**A target lattice parameter a among crystals with the cubic perovskite structure**

Calculations with PBEsol in VASP are run on 14 crystals with the cubic perovskite structure in turn. The aim is a lattice parameter a of 5.06 Å. The tolerance is 0.08 Å. The search uses the known mean atomic mass of each candidate, given below.

```
candidate	mean atomic mass (u)
MgPbS3	66
CaLiF3	21
PbTiO3	61
CsPbBr3	116
TlSnCl3	86
NaSnI3	104
RbPdCl3	60
KMgBr3	61
LiSnBr3	73
SrFeO3	38
CaAgI3	106
CaTiO3	27
KZnF3	32
RbAsS3	51
```

Earlier results for crystals with the cubic perovskite structure show that those with a higher mean atomic mass mostly have a larger lattice parameter a. This guides the choice of candidates.

1. CaAgI3 is calculated first. It gives 5.63 Å.
2. The value is too high. TlSnCl3 is calculated next, because its mean atomic mass of 86 u is lower. The result is 5.47 Å.
3. This result is too high. The next candidate therefore has a lower mean atomic mass. It is LiSnBr3, with a mean atomic mass of 73 u. Its result is 5.73 Å.
4. The rule of thumb fails for LiSnBr3, whose result moved away from the target. This shows that the mean atomic mass does not explain everything. The search proceeds. Since the value is too high, the next crystal needs a lower mean atomic mass. RbAsS3 has a mean atomic mass of 51 u. Its calculated value is 4.83 Å.
5. From the two latest results, a linear estimate puts the target at a mean atomic mass of 57 u. The next candidate is RbPdCl3, whose mean atomic mass is 60 u. The calculation gives 4.89 Å.
6. The target is higher than this result. The next choice is MgPbS3, whose mean atomic mass is higher, at 66 u. It gives 5.08 Å.

This crystal meets the tolerance. The search among candidates is complete.